Search among crystals of space group P4mm that contain oxygen for a target band gap

Among 10 crystals of space group P4mm that contain oxygen, I searched for one whose band gap equals 1.93 eV to within 0.08 eV, using PBEsol calculations in PySCF, one candidate at a time.

The mean atomic mass of each candidate is already known and is listed in the following table.

```
candidate  mean atomic mass (u)
PbTiO3                       61
TiPbTeO2                     83
TiPbSeO2                     73
PbZrO3                       69
YbHfWO6                      70
YbWSnO6                      64
NaSbO2                       44
BaSrTi2O6                    42
CrIrBi2O6                    76
Sr2HfTiO6                    50
```

Earlier results for crystals of space group P4mm that contain oxygen show that those with a higher mean atomic mass mostly have a smaller band gap. I used this to guide the choice of the next candidate.

1. The first candidate is Sr2HfTiO6, whose band gap comes out as 2.54 eV.
2. Since the result exceeds the target, the next candidate has a higher mean atomic mass. I took YbWSnO6 (64 u) and obtained 0.00 eV.
3. Since the result falls short of the target, the next candidate has a lower mean atomic mass. I took PbTiO3 (61 u) and obtained 1.49 eV.

Based on the results so far and the rule that guided the search, the crystal I was looking for should have a mean atomic mass between 50 u and 61 u. None of the candidates I had not yet tried falls in that range, so I ended the search after three runs. The closest result was that of PbTiO3, with 1.49 eV.